Finding a crystal with a chosen mean nearest-neighbour distance among crystals of two elements

Among 16 crystals of two elements, I want one whose mean nearest-neighbour distance is 2.3789 Å, within 0.0200 Å. I run LAK in VASP 6.6.1, one candidate after another. The mean atomic mass of each candidate is already known:

\begin{tabular}{lrr}
\hline
candidate & structure & mean atomic mass (u) \\
\hline
NiSb & NiAs type & 90.23 \\
PtSb & NiAs type & 158.42 \\
KAs2 & cubic Laves & 62.98 \\
Ti3Sb & Pm-3n & 66.34 \\
AlPd & CsCl type & 66.70 \\
HfPd3 & Cu3Au type & 124.44 \\
Ru3Si2 & P-6m2 & 71.88 \\
Si7Sn & Pm & 39.41 \\
HgS & zinc blende & 116.33 \\
Pt3Sn & Cu3Au type & 175.99 \\
SiC & wurtzite & 20.05 \\
Al3Pt & P2/m & 69.01 \\
RbF & rock salt & 52.23 \\
SiGe2 & P-3m1 & 57.78 \\
TiAu & P4/nmm & 122.42 \\
AgPt3 & Cu3Au type & 173.28 \\
\hline
\end{tabular}

Previous results for crystals of two elements link mean atomic mass and mean nearest-neighbour distance. Those with a higher mean atomic mass mostly have a larger mean nearest-neighbour distance, and I choose on that basis. Pt3Sn comes first. It gives 2.8842 Å. Too high. Moving to a lower mean atomic mass, the next choice is NiSb (90.23 u), which yields 2.6377 Å. That is above the target. Next is RbF, with a lower mean atomic mass of 52.23 u. Result: 2.8056 Å. Against expectation, RbF ends up further from the target. Other things besides the mean atomic mass matter. I carry on. Being above the target, this pointed towards a lower mean atomic mass, so I took SiC next, with a mean atomic mass of 20.05 u, and got 1.8869 Å. A straight line through the last two results puts the target at a mean atomic mass of about 37.28 u. Of those left, Si7Sn comes nearest, at 39.41 u. It gives 2.3904 Å. This crystal meets the target. Done after five runs.